## Screening crystals of space group Pm by net spin moment per atom

The aim is to find, among 12 crystals of space group Pm, a crystal whose net spin moment per atom is 1.345 μB within 0.050 μB. We use PBEsol in VASP and calculate one candidate at a time. Earlier calculations give the density of states near the Fermi level for every candidate, as listed here.

```
candidate	DOS within 0.2 eV of the Fermi level (states/eV per atom)
MnAl5Co2NiPt	0.5
Co6NiPd	1.1
MgCdCo2O4	0.4
CoNi3Cu2Sn2	0.7
MnCrB7C	0.3
Fe2Co2BC	0.9
VMnP2Br2	0.7
MnAl5Co2AuPt	0.5
Co2Ru2Si3Ge	0.6
Fe3CoNiPt	0.8
Cr2BiSb3	0.6
Al5CoNi2CuIr	0.4
```

Earlier work on crystals of space group Pm shows that their net spin moments per atom mostly grow with their densities of states near the Fermi level, so the density of states near the Fermi level of a candidate is a fair guide to its net spin moment per atom.

The search begins with VMnP2Br2. Its calculated net spin moment per atom is 0.365 μB.

Too low, so we pick a higher density of states near the Fermi level. For Co6NiPd, with 1.1 states/eV per atom, we get 1.361 μB.

This crystal meets the target of 1.345 μB, so the search stops after two runs.